Films with (101) faces selected by ionisation energy

This section identifies which of 13 films with (101) faces has an ionisation energy of 4.251 eV, within 0.100 eV. The ionisation energy is calculated for one candidate at a time with r2SCAN in VASP. The geometries used here come from an earlier relaxation with PBEsol. Each candidate's band gap has been determined in earlier calculations. The values are as follows.

```
candidate         crystal structure                     film  band gap (eV)
Sc2BiBrO4(101)               P4/mmm                   10.8 Å          3.007
LaBiSe2O(101)                P4/nmm                    7.9 Å          0.269
BaSrCl4(101)                 P4/mmm                   16.3 Å          5.730
BaRu2As2(101)                I4/mmm                    3.9 Å          0.158
InTlSe2(101)                 I4/mcm                   10.4 Å          1.556
Zr4HfO10(101)                  I4/m                    8.5 Å          4.435
Bi2SeO2(101)                 I4/mmm                    7.4 Å          2.118
GeO2(101)                    rutile                    9.7 Å          2.329
Sc2BiSeBrO3(101)                  –   7 Å, Se at the surface          2.933
InTe(101)                    I4/mcm                    8.1 Å          0.315
BaZn2As2(101)                     –  12 Å, As at the surface          0.702
HfO2(101)                  P4_2/nmc                    8.8 Å          4.754
NaGaTe2(101)                 I4/mcm                   15.5 Å          0.925
```

For films with (101) faces, previous results show a higher ionisation energy in most cases where the band gap is larger. This relation directs the search.

The initial calculation, for NaGaTe2(101), yields 5.118 eV. This is too high, so a crystal with a smaller band gap is taken next: BaRu2As2(101), whose band gap is 0.158 eV. It gives 4.336 eV. The result matches the target of 4.251 eV within the tolerance, so this is the crystal that was looked for.